This section shows how the biaxial strain in the (001) plane needed for a volume per atom of 13.69 Å³ in Ni3PtSi2Ge2 (Pm) can be found by calculation. We accept a deviation of 0.02 Å³ and use PBE in the unnamed code. The calculations can be carried out only at the following settings: -0.75, 0, +0.75 and +1.5 %.

At +1.5 %, the calculated value is 14.00 Å³.

Our result is too high, and we use what is known to decide the next step. As stretching a crystal usually gives it more volume, the appropriate setting is +0.75 %. With it we obtain 13.90 Å³.

The last two runs define a straight line, which crosses the target at approximately −0.83 %. At the nearest available setting, −0.75 %, we obtain 13.69 Å³.

The value agrees with the target of 13.69 Å³ within the tolerance, which concludes the search after three runs.